## On the choice of strain along [001] under uniaxial stress that gives Al3BSb4 (P-43m) a desired volume per atom

For Al3BSb4 (P-43m), the aim is to find the strain along [001] under uniaxial stress at which the volume per atom comes to 26.63 Å³ within 0.01 Å³. Calculations with SevenNet-0, carried out in SevenNet 0.13.0, settle the matter. Only the settings -3, -2, -1 and 0 % are open to calculation, which means that the value in question has to be located within this fixed set.

At 0 %, the starting point, the result is 26.69 Å³. It is known that stretching a crystal usually gives it more volume. With the current value too high, this fixes the side on which the search must continue, and the run with -1 % returned 26.63 Å³. That is close enough to 26.63 Å³, so no further run is needed.